## Matching a required effective electron mass within a set of crystals of four elements

The search is for a crystal among 14 crystals of four elements whose effective electron mass is 1.09 mₑ within 0.04 mₑ. Calculations with AM05 in VASP are done for one candidate at a time. From earlier calculations, band gap is available for every candidate and is given in the table below.

```
candidate           band gap (eV)
Cs2GaBSe6 (P2_1)             1.74
Mg2Ag2CS (P4mm)              0.42
YV2AlO8 (I-4)                2.02
Ba2ZrSnO6 (P4/mmm)           2.34
Mg2HfTiO6 (Fm-3m)            1.27
TiSiGe2O8 (Cmmm)             1.62
Mg6TeSeS4 (P3m1)             1.27
Na2Mg2CS (P4mm)              0.67
MgAlGaSe4 (I-4)              2.31
Y2AlGa3N6 (Cm)               1.73
CaZrAl2O6 (P4/mmm)           1.76
GaInCu2O4 (P-3m1)            0.49
Mg2ZrTiO6 (P4/mmm)           1.16
BaZr2GeO6 (Pmm2)             3.11
```

Previous results on crystals of four elements were used as a guide. For these, a larger band gap has mostly been accompanied by a larger effective electron mass.

1. Starting with CaZrAl2O6, a value of 0.59 mₑ is found.
2. Too low a value is obtained, so the search moves to a larger band gap. Ba2ZrSnO6, at 2.34 eV, gives 0.31 mₑ.
3. The result for Ba2ZrSnO6 moved away from the target, against the rule of thumb, so band gap is evidently not all that matters. The search is continued. As the result is below the target, BaZr2GeO6 was chosen next for its larger band gap (3.11 eV). This gives 1.07 mₑ.

This is therefore the crystal that was being looked for, with the target of 1.09 mₑ met within tolerance.